Searching crystals that contain zinc for a target formation energy

We calculate the formation energy of 12 crystals that contain zinc one by one with rev-vdW-DF2 in VASP until one reaches -1.15 eV/atom within 0.04 eV/atom.

For each candidate, the volume per atom is already known from earlier calculations:

| candidate | structure | volume per atom (Å³) |
|---|---|---|
| ZnCdO2 | P4/nmm | 14.326 |
| Zn2SnTeSe2 | P3m1 | 26.864 |
| ZnPbO2 | R-3m | 16.111 |
| ZnSnO2 | Cm | 14.637 |
| Li2MgZnF6 | P4/mmm | 12.276 |
| ZnSnTe2 | P4mm | 30.735 |
| ZnCd2Sn3O6 | P4mm | 17.211 |
| ZnCu2WO4 | P4/mmm | 10.367 |
| Zn2Cd3Sn3O8 | P4mm | 16.409 |
| Zn4Te3Se | P4mm | 26.149 |
| ZnSnO2 | Cmc2_1 | 13.773 |
| ZnGeO3 | R3m | 11.885 |

Earlier results establish a rule that holds for crystals that contain zinc: the volume per atom and the formation energy mostly rise together. This rule steers the search.

We begin with Zn2Cd3Sn3O8, which gives -1.09 eV/atom. To bring the result down, we take a crystal with a smaller volume per atom, namely ZnSnO2 (Cm) at 14.637 Å³. Its result is -1.37 eV/atom. A straight line through the last two results puts the target at a volume per atom of about 16.029 Å³. Of the remaining candidates, ZnPbO2 comes closest, with 16.111 Å³, and gives -1.17 eV/atom. With this value within the tolerance, the search has found its crystal after three runs.